For Sn (I4_1/amd), find the pressure that gives a density of 7.772 g/cm³, within 0.020 g/cm³. Method LDA, program SIESTA 5.4.2. Runs are possible only at 0, 1, 2 and 3 GPa.

Run 1, at 0 GPa, gives 7.418 g/cm³. The value is too low. Since pressure raises the density, the next setting is 1 GPa, which gives 7.540 g/cm³. A straight line through the last two results points to about 2.9 GPa. 3 GPa is the nearest setting and gives 7.762 g/cm³. That meets the target of 7.772 g/cm³ within tolerance after three runs. Search complete.